From a set of 14 crystals of four elements, a crystal with an effective electron mass of 0.131 mₑ, allowing a deviation of 0.010 mₑ, is to be found. Each candidate is calculated individually in CP2K at the PBE+D3(BJ) level. The geometries are those obtained from an earlier relaxation with PBEsol. The following table lists the minimum direct gap of every candidate, as known from earlier calculations.

| candidate | structure | minimum direct gap (eV) |
|---|---|---|
| AlGaInN3 | P3m1 | 0.80 |
| Li2Mg2PN | R3m | 0.50 |
| ZnCdHgTe3 | P3m1 | 0.33 |
| NaP2HO6 | R32 | 1.86 |
| Mg4SiSnO8 | I-4 | 2.91 |
| AlGaIn2O6 | Cm | 1.58 |
| Na2HIO | Pnma | 3.46 |
| Mg2Al3GaO8 | Cm | 3.41 |
| Mg2Zn2Te3S | Pm | 0.57 |
| GaBSeO2 | Ima2 | 1.66 |
| AlGaAg2O4 | C2/m | 1.22 |
| ZnSiCS | R3m | 2.02 |
| AlGa5As2P4 | Cm | 1.36 |
| CsSeCN | Pnma | 3.79 |

Earlier results for crystals of four elements show that those with a larger minimum direct gap mostly have a larger effective electron mass. This is used to guide the choice of candidates.

As the first candidate, Mg2Al3GaO8 is calculated, and its effective electron mass comes out as 0.330 mₑ. A smaller minimum direct gap is sought in the next candidate because the last result lies above the target. This leads to ZnSiCS, with 2.02 eV, which gives 0.317 mₑ. The last result exceeds the target. A candidate with a smaller minimum direct gap is therefore calculated: AlGaInN3 (0.80 eV), which yields 0.153 mₑ. A linear estimate from the last two results places the target near a minimum direct gap of 0.64 eV. The closest remaining candidate is Mg2Zn2Te3S, at 0.57 eV, which yields 0.127 mₑ. With this result inside the tolerance, the crystal is identified as the one sought, after four runs.